Let's find, for Y2CoAgBi2 (R3m), the biaxial strain in the (0001) plane at which the in-plane stress is −3.0 GPa, allowing 0.3 GPa either way. The calculations are done with PBEsol in VASP 6.6.1. Our options for the calculation are -2, -1, +1 and +2 %. Any answer has to be one of these.

Our first run is at +2 %, and it returns 2.7 GPa. So far the result is too high. We know that more stretching needs more tensile stress. That points us to +1 %, which comes out at 1.4 GPa. If the change were linear, the target would be at about −2.4 %. Nearest to that is −2 %, and the run there gives −3.1 GPa. Here the result is inside the tolerance, and the search is done after three runs.